Target: a volume per atom of 12.675 Å³ for In2SiGeO7 (Cm), within 0.020 Å³. The biaxial strain in the (010) plane is varied, and each run is calculated with SevenNet-l3i5 in SevenNet. The available settings are limited to -2, -1, 0, +1 and +2 %.

The run at −1 % comes first and gives 12.797 Å³. As the value is too high and stretching a crystal usually gives it more volume, the next run uses −2 %. The result is 12.683 Å³. The result meets the target of 12.675 Å³ within tolerance, so the search stops here, after two runs.